SiO2 (P6_3/mmc): the share of Si replaced by Ge that gives a wanted volume per atom

Using GPAW and PBEsol, we sought the share of Si replaced by Ge at which the volume per atom of SiO2 (P6_3/mmc) comes to 19.35 Å³, with a tolerance of 0.20 Å³. No setting other than 0, 25, 50, 75 and 100 % can be run.

The first run, at 75 %, gives 20.37 Å³. The value is too high. With only one point, the direction is unclear, so we try 50 %, which gives 19.33 Å³. That is within tolerance, so no further run is needed. The search took two runs. Interpolation between the runs gives about 50.5 % for exactly 19.35 Å³.